For TaNbCo6 (P4/mmm), we look for the strain along [001] under uniaxial stress that gives a volume per atom of 12.01 Å³ (within 0.01 Å³). Calculations with PBE in VASP will tell us. Keep in mind that we cannot pick any setting we like. Runs exist for 0, +0.8, +1.6 and +2.4 % and nothing else.

We begin with a run at 0 %. It returns 11.97 Å³.

We are too low at the moment. Recall that stretching a crystal usually gives it more volume. This points us to +0.8 %, which gives 12.01 Å³.

This is close enough to the target of 12.01 Å³. We stop here.